Take VO2 (P4_2/mnm). Which thickness of a film with (100) faces gives it a surface energy of 0.456 J/m², to within 0.002 J/m²? We'll find out by running PBE in VASP. We can't pick any setting we like. We can run at 4.6, 6.9, 9.2 and 11.5 Å, and only there.

We start at 4.6 Å. That gives 0.593 J/m². Too high at the extreme setting. So we can drop that end and look only the other way. 6.9 Å is next. The result is 0.540 J/m². Good direction. Not enough, though. We push on to 9.2 Å and get 0.460 J/m². We're closer, but not there yet. Keep going, to 11.5 Å. That gives 0.455 J/m². This one is within the tolerance. So we are finished. It took four runs.